The task is to find the share of Cs replaced by Na at which CsF (rock salt) has a bulk modulus of 34.28 GPa, to within 1.00 GPa. The answer is sought through PBEsol calculations in Quantum ESPRESSO. The available runs are limited to the settings 0, 25, 75 and 100 %.

The initial run is made at 100 % and gives 48.83 GPa.

At the extreme setting used first, the value was too high. This leaves only the settings on one side to be tried. The run at 25 % gives 27.28 GPa.

The results at 25 % and 100 % lie on either side of the target. A run at the intermediate setting 75 % gives 34.13 GPa.

This falls within the tolerance of the target, so the search ends.